For VNi2 (Immm), the thickness of a film with (001) faces yielding a density of states near the Fermi level of 1.159 states/eV per atom to within 0.040 states/eV per atom is sought. r2SCAN calculations with VASP are used for this purpose. Prior to these calculations, all structures were relaxed with PBEsol. No settings other than 3.8, 7.5, 11.3 and 15 Å were available for the calculations.

At 3.8 Å, a value of 1.860 states/eV per atom is obtained. The value from the first run at an extreme setting was found to be too high, which left settings on one side only. 7.5 Å was taken next and gave 1.361 states/eV per atom.

Since the target has not yet been reached, the setting is moved further in the same direction to 11.3 Å, where 1.159 states/eV per atom is obtained. The result falls within the tolerance, and the search was terminated at this point.